Calculations with r2SCAN+D3(BJ), performed with the unnamed plane-wave code, are used to establish at which pressure the volume per atom of KLaHf2O6 (Fm-3m) comes to 13.11 Å³ within 0.04 Å³. The settings open to calculation are restricted to 0, 3, 6, 9 and 12 GPa.

The first run, at 0 GPa, gives 13.78 Å³. Because the current result is too high and pressure lowers the volume per atom, the search proceeds to 6 GPa. The value found there is 13.36 Å³. A straight line through the last two runs reaches the target at about 9.6 GPa. The nearest available setting is 9 GPa, which gives 13.18 Å³. The direction of the last step was correct, but its size was too small. At 12 GPa, further along, 13.00 Å³ is obtained. No setting meets the tolerance. The settings 9 GPa and 12 GPa are neighbours, and their results enclose the target of 13.11 Å³ without either coming close enough. Of the two, 9 GPa comes closest, giving 13.18 Å³. Interpolating linearly between them, the target would be reached at about 10.2 GPa.